# A target formation energy among crystals that contain barium

Search among 9 crystals that contain barium for a formation energy of −0.57 eV/atom, within 0.10 eV/atom. Each candidate is calculated separately with PBEsol, using GPAW.

For each candidate, the mean atomic mass is already available:

```
candidate	mean atomic mass (u)
BaMoO3 (cubic perovskite)	56
BaMgF4 (R-3m)	40
BaSrHfTiO6 (I-4)	55
BaMgWMoO8 (I-4)	47
BaAl4 (I4/mmm)	49
BaZrHfPbO6 (Pmmm)	71
BaHfAl2O6 (Imm2)	47
BaGa4Sn (P3m1)	89
BaSi2 (Pnma)	64
```

The choice is guided by earlier results for crystals that contain barium: in these, a higher mean atomic mass mostly comes with a higher formation energy. The first candidate is BaSi2. Its formation energy comes out at −0.39 eV/atom. The value is above the target. The next candidate, BaSrHfTiO6, has a lower mean atomic mass of 55 u and yields −3.29 eV/atom. A straight line through the last two results puts the target at a mean atomic mass of about 63 u. Of the remaining candidates, BaMoO3 comes nearest (56 u). It gives −2.49 eV/atom. The search ends without a match. From the results so far and the rule that guided the search, the wanted crystal should have a mean atomic mass between 56 u and 64 u, but none of the untried candidates falls in that interval. The closest result was that of BaSi2, at −0.39 eV/atom.